Which biaxial strain in the (111) plane puts the density of Cs3Rb (Fm-3m) where I want it

I am searching for the biaxial strain in the (111) plane that brings the density of Cs3Rb (Fm-3m) to 2.026 g/cm³, within 0.006 g/cm³. Each run is a PBEsol calculation in GPAW. My runs have to be done at one of -2, -1, 0, +1 and +2 %.

Starting at 0 %, I get 1.993 g/cm³.

The current value is too low, and stretching a crystal usually lowers its density. That points me to −1 %, which came out at 2.023 g/cm³. Good enough: the result is within tolerance, and I made two runs in total.